Searching crystals that contain copper for a target maximum zone-centre phonon frequency without LO shift

This search targets a maximum zone-centre phonon frequency without LO shift of 694.21 cm⁻¹ (within 7.00 cm⁻¹) among 8 crystals that contain copper. I calculate candidates one by one with r2SCAN in VASP. The mean nearest-neighbour distance of each candidate is known from earlier calculations and is listed in the table below.

| candidate | structure | mean nearest-neighbour distance (Å) |
|---|---|---|
| AlCu | Pmmn | 2.505 |
| CuO | P4_2/mmc | 1.936 |
| LuInCu2 | Heusler | 2.815 |
| TlCu2BSe4 | I-4 | 2.252 |
| LaCuTeO | P4/nmm | 2.524 |
| Sr2CuO3 | Immm | 2.138 |
| GaInCu2O4 | C2/m | 1.902 |
| SrCuO2 | P4/mmm | 2.121 |

In earlier results for crystals that contain copper, candidates with a larger mean nearest-neighbour distance mostly showed a lower maximum zone-centre phonon frequency without LO shift. I choose the next candidate accordingly.

For the first candidate, TlCu2BSe4, the calculation gives 511.95 cm⁻¹. Too low. A crystal with a smaller mean nearest-neighbour distance comes next, namely GaInCu2O4 at 1.902 Å, which gives 698.81 cm⁻¹. This crystal is the one sought, as its value is close enough to 694.21 cm⁻¹ to meet the tolerance.